# Finding the pressure that gives Pt (fcc) a chosen volume per atom

Here we search for the pressure that brings the volume per atom of Pt (fcc) to 15.25 Å³, to within 0.02 Å³. Each trial is a calculation with PET-OMat-S in UPET 0.3.1. Only 0, 1.5, 3 and 6 GPa are available as settings for the runs, and any answer must be chosen from among them.

A first run at 1.5 GPa gives us 15.54 Å³. Since the result so far is too high and since pressure lowers the volume per atom, the sensible next step is 3 GPa. Running it gives 15.46 Å³.

A linear estimate from the last two runs points to roughly 6.9 GPa. The nearest setting we can use is 6 GPa, which gives 15.26 Å³. That result is close enough to the target, 15.25 Å³, and the search ends after three runs.